At which biaxial strain in the (001) plane does the Fermi velocity of AlPt3 (Cu3Au type) come to 3.809 ×10⁵ m/s, within 0.006 ×10⁵ m/s? The following runs with PBEsol in FLEUR MaX-R8.1 settle this. The crystal structures were relaxed beforehand with r2SCAN, a different method from the one used for these values. Calculations are available only at the following settings: -1.6, -0.8, 0, +0.8 and +1.6 %.

A first run at −0.8 % yields 3.842 ×10⁵ m/s. The result lies above the target. A second run at −1.6 % is needed to find the direction, and it gives 3.882 ×10⁵ m/s. The linear estimate from the last two runs is about −0.14 %, so the next run is at 0 %, the nearest available setting. It gives 3.811 ×10⁵ m/s. That is close enough to 3.809 ×10⁵ m/s to fall within the tolerance, and the search stops after three runs.